Which crystal, of 12 crystals that contain magnesium, reaches a density of 2.83 g/cm³, within 0.10 g/cm³? Candidates are calculated singly with PET-OMAD-S in UPET.

The mean atomic mass of each candidate is already known:

<table>
<tr><th>candidate</th><th>structure</th><th>mean atomic mass (u)</th></tr>
<tr><td>MgZn2O3</td><td>C2</td><td>34</td></tr>
<tr><td>CaMgZn4As4</td><td>P2/m</td><td>63</td></tr>
<tr><td>MgZn3O4</td><td>I-42m</td><td>36</td></tr>
<tr><td>MgSiAs2</td><td>P3m1</td><td>51</td></tr>
<tr><td>CaMgC2O6</td><td>R-3</td><td>18</td></tr>
<tr><td>CaMgGe</td><td>half-Heusler</td><td>46</td></tr>
<tr><td>CsMgBi</td><td>P4/nmm</td><td>122</td></tr>
<tr><td>MgGaAgPt</td><td>F-43m</td><td>99</td></tr>
<tr><td>Mg3CdTeS3</td><td>P3m1</td><td>51</td></tr>
<tr><td>MgNiH2</td><td>P4/mmm</td><td>21</td></tr>
<tr><td>Mg4TeS3</td><td>Pm-3m</td><td>40</td></tr>
<tr><td>Mg4ZrSi2SnN8</td><td>P1</td><td>30</td></tr>
</table>

The choice is guided by earlier results for crystals that contain magnesium: where the mean atomic mass is higher, the density is mostly higher as well.

The first candidate is CsMgBi, with a density of 5.44 g/cm³.

Too high. Next comes CaMgZn4As4, with a lower mean atomic mass of 63 u. Result: 5.31 g/cm³.

The result exceeds the target, so a crystal with a lower mean atomic mass follows. MgNiH2, with 21 u, gives 4.23 g/cm³.

The last result is too high. A lower mean atomic mass points to CaMgC2O6 (18 u), which gives 2.88 g/cm³.

A match. Search finished after four runs.